A search of crystals that contain strontium for a target band gap

The task is to find, among 9 crystals that contain strontium, a crystal whose band gap is 1.845 eV, allowing a deviation of 0.070 eV. We calculate the candidates one after another with PBEsol in Elk. Before these calculations were made, the structures were relaxed with r2SCAN.

The table below gives the mean atomic mass of each candidate, which is known in advance.

```
candidate   structure  mean atomic mass (u)
SrMg2AsP         P3m1                    48
SrSbP          P4/nmm                    80
SrCa2As2        P-3m1                    64
SrIn2Si2       I4/mmm                    75
SrHg2As2        P-3m1                   128
Sr2ZrPdO6       Fm-3m                    47
SrCa2N2         P-3m1                    39
SrO         rock salt                    52
SrPb3      Cu3Au type                   177
```

It helps to know a trend seen in earlier results for crystals that contain strontium: a higher mean atomic mass usually comes with a smaller band gap. We rely on this trend when picking candidates.

To begin with, we calculate SrO and find a band gap of 3.210 eV. We are above the target, so we look for a higher mean atomic mass. The choice falls on SrHg2As2, with 128 u, which gives 0.000 eV. Assuming a straight line through the two most recent points, the target should correspond to a mean atomic mass of about 84 u. We therefore calculate SrSbP, whose mean atomic mass of 80 u is closest, and obtain 0.000 eV. Because this is too low, the next run is for SrCa2As2, a crystal with a lower mean atomic mass (64 u). It yields 1.498 eV. At this point the search has no crystal to propose. With 1.845 eV as the goal, the results so far and the rule we followed indicate a mean atomic mass between 52 u and 64 u for the wanted crystal. None of the remaining candidates has a value in that range. For reference, the closest result was that of SrCa2As2, at 1.498 eV.